The search covers 14 crystals of two elements. Sought: a maximum zone-centre phonon frequency without LO shift of 294 cm⁻¹ within 30 cm⁻¹, calculated with optB88-vdW in CP2K 2026.2, one candidate per run.

Bulk modulus of each candidate, from earlier calculations:

```
candidate    structure  bulk modulus (GPa)
WO3             P4/nmm              168.31
WTe2               R3m               36.80
HfZn         CsCl type              114.69
NbP             I4_1md              183.32
WSe2          P6_3/mmc               47.43
TaP          rock salt              180.65
TaN          NiAs type              328.64
ReTe2         P6_3/mmc               40.42
CdAg         CsCl type               72.75
InAs       zinc blende               48.04
NiSi2         fluorite              132.30
YCd          CsCl type               60.85
NbN          rock salt              306.37
OsO3         ReO3 type              234.93
```

Guide for the search: in crystals of two elements, earlier results pair a higher bulk modulus mostly with a higher maximum zone-centre phonon frequency without LO shift.

Starting with WTe2, the maximum zone-centre phonon frequency without LO shift comes out as 229 cm⁻¹.

Being below the target, this result points to a crystal with a higher bulk modulus. YCd, whose bulk modulus is 60.85 GPa, gives 118 cm⁻¹.

The value for YCd went the wrong way. The bulk modulus is evidently not the only factor. Since the value is below the target, NiSi2 follows, with its higher bulk modulus of 132.30 GPa. It gives 303 cm⁻¹.

The target was 294 cm⁻¹, and this crystal meets it. Search stopped after three runs.